For Ta5W2C7 (R-3m), which strain along [1-100] under uniaxial stress brings the uniaxial stress to 3.76 GPa, within 0.90 GPa? We calculate it with PBE, using the unnamed plane-wave code. Any run has to use one of -2, -1, +1 and +2 %. Settings in between are not available.

At -1 % the result is -4.47 GPa.

We are too low at the moment. We know that more stretching needs more tensile stress. That points to +2 %, which gives 8.37 GPa.

A straight line through the last two runs reaches the target at about +0.9 %. The nearest available setting is +1 %, and it gives 4.26 GPa.

That lands within the tolerance around the target 3.76 GPa, and we stop.